The task is to find the strain along [0001] under uniaxial stress at which Ga3AlN4 (P3m1) has a minimum direct gap of 2.078 eV, allowing a deviation of 0.006 eV. To do so, we perform calculations with revTPSS in VASP. Before these calculations were made, the structures were relaxed with PBE. It should be kept in mind that runs are possible at -2.25, -1.5, -0.75 and 0 % and at no other settings.

At -1.5 %, the calculated value is 2.135 eV. We are above the target, and from one result we cannot yet tell the direction. We therefore calculate at -0.75 % as well, with the result 2.077 eV. This is within the tolerance of the target, so the search ends here after two runs.